**Finding the pressure at which Co2Si (P4/nmm) reaches a target volume per atom**

The question is at which pressure the volume per atom of Co2Si (P4/nmm) reaches 11.03 Å³, within 0.01 Å³. We answer it with PBEsol calculations in the unnamed plane-wave code. The available runs are at -1, 0, 0.3, 0.7, 1.5, 3, 5, 7.5 and 10 GPa only.

We start at 0 GPa and get 11.01 Å³. We are too low at the moment. We know that pressure lowers the volume per atom. That points to -1 GPa, which gives 11.06 Å³. -1 GPa and 0 GPa are neighbouring settings, and the target of 11.03 Å³ lies between their results. Neither result is within the tolerance, though. The closer one is 0 GPa, at 11.01 Å³. A straight line between the two results reaches 11.03 Å³ at about -0.40 GPa.